Searching among crystals of two elements for a target onset of strong absorption

Calculations with PBEsol in GPAW are used, one candidate at a time, to find which of 12 crystals of two elements has an onset of strong absorption of 3.59 eV to within 0.20 eV.

For each candidate, the band gap is already known from earlier calculations and is given in the following table.

| candidate | structure | band gap (eV) |
|---|---|---|
| AlN | wurtzite | 4.112 |
| In2Te3 | I4_1md | 1.172 |
| CaF2 | fluorite | 7.211 |
| BAs | zinc blende | 1.086 |
| BaO | NiAs type | 2.341 |
| SiN2 | Pa-3 | 5.087 |
| ZnS | P6_3mc | 2.122 |
| MgO | rock salt | 4.621 |
| In3Fe | P4_2/mnm | 0.158 |
| MgSe | zinc blende | 2.531 |
| Mg2C3 | Pnnm | 1.565 |
| Y2Se3 | P-3m1 | 1.014 |

Earlier results for crystals of two elements show that those with a larger band gap mostly have a higher onset of strong absorption. This guides the choice among the candidates. With MgO as the first candidate, the result is 5.39 eV. Next comes MgSe, chosen for its smaller band gap of 2.531 eV because the last result was too high, and it yields 3.81 eV. Drawing a straight line through the last two results places the target near a band gap of 2.240 eV. The closest remaining candidate is BaO, with 2.341 eV, which yields 3.62 eV. Here the tolerance is met, and this crystal is the one that was looked for.